## Dependence of the surface energy of Al2O3 (C2/m) on thickness of a film with (001) faces

This section determines the thickness of a film with (001) faces required for Al2O3 (C2/m) to reach a surface energy of 2.453 J/m² within 0.010 J/m². All runs were performed in LAMMPS 22 Jul 2025 at the rigid-ion Morse level. Runs can be carried out at 5.5, 10.9, 16.4 and 21.9 Å and at no other settings.

An initial calculation at 16.4 Å resulted in 2.473 J/m². As the result lies above the target and the trend is not yet known, a second point was calculated at 5.5 Å, with the result 1.908 J/m².

The target lies between the results at 5.5 Å and 16.4 Å, so 10.9 Å, between the two, was tried next. It gave 2.448 J/m². The required value of 2.453 J/m² is reproduced within the tolerance. No further settings were tried.

A complete list of the runs, in the order in which they were performed, is given in the table below.

```
thickness (Å)  surface energy (J/m²)
16.4                           2.473
5.5                            1.908
10.9                           2.448
```